At what share of Se replaced by S is the lattice parameter a of ZnSe (zinc blende) equal to 3.904 Å, within 0.010 Å? PET-OMAD-S+D3(BJ) calculations in UPET 0.3.1 give the answer. The search is limited to 0, 33.3, 66.7 and 100 %, as runs at other settings are not possible.

The first run, at 0 %, gives 3.943 Å. Starting at the extreme setting left a value that is too high. Every remaining setting lies on one side. The next run uses 33.3 % and gives 3.878 Å. No available setting reaches 3.904 Å within the tolerance. The results for 0 % and 33.3 %, which are neighbours, enclose it. Of these, 33.3 % is closer, giving 3.878 Å. Drawing a straight line between them, the target is met near 20 %.